Goal: an in-plane Young's modulus of 109 N/m, to within 3 N/m. The candidates are 10 single layers. WC calculations in SIESTA are run for one at a time.

We start from earlier calculations. They give the following mean nearest-neighbour distance for the candidates.

```
candidate	mean nearest-neighbour distance (Å)
CdCl2	2.6352
MoSeS	2.4552
WTeSe	2.6248
GeSe2	2.5886
FeBr2	2.5894
BSb	2.1575
WSeS	2.4626
TiSe2	2.5568
NbS2	2.4748
TaS2	2.4676
```

Earlier results for single layers show a trend. Those with a larger mean nearest-neighbour distance mostly have a lower in-plane Young's modulus. This guides the choice.

We start with CdCl2. The result is 28 N/m.

This falls short. A smaller mean nearest-neighbour distance should help, so MoSeS is tried. Its mean nearest-neighbour distance is 2.4552 Å, its result 119 N/m.

By a straight line through the last two points, the target needs a mean nearest-neighbour distance near 2.4750 Å. NbS2 is closest, at 2.4748 Å, and gives 93 N/m.

Too low. We move to a smaller mean nearest-neighbour distance and pick WSeS (2.4626 Å). The result is 130 N/m.

That is too high. So a crystal with a larger mean nearest-neighbour distance comes next: TaS2, whose mean nearest-neighbour distance is 2.4676 Å. It gives 108 N/m.

The search ends with TaS2. Its value of 108 N/m lies within the tolerance. Total: five runs.